Our goal is to find, among 10 crystals that contain silicon, a crystal with an effective hole mass of 0.7 mₑ, to within 0.1 mₑ. The effective hole mass is calculated with PBE in CP2K 2026.2, one candidate at a time.

From earlier calculations, we already know the band gap of each candidate:

```
candidate	band gap (eV)
HfSiGe2O8 (P3)	4.161
HfSi4C5 (I-4m2)	0.704
ZrHf2Si4SnO16 (Immm)	2.030
HfSiSn2O8 (C2/m)	1.987
HfSi5N8 (R-3m)	1.901
Si2GePb3C6 (P31m)	0.976
BaSi3GeO9 (P-6c2)	3.881
Si2GeSnO8 (P2/m)	1.980
HfSiGe2O8 (Pmmm)	1.263
HfSi2Ge4SnO16 (Cm)	1.486
```

Among crystals that contain silicon, earlier results show that a larger band gap mostly comes with a larger effective hole mass. This guides which candidate we try next. The first candidate is HfSiSn2O8, which gives 1.8 mₑ. The result exceeds the target. The next choice, HfSi4C5, has a smaller band gap of 0.704 eV and gives 0.7 mₑ. This is the crystal we were looking for, so the search ends here.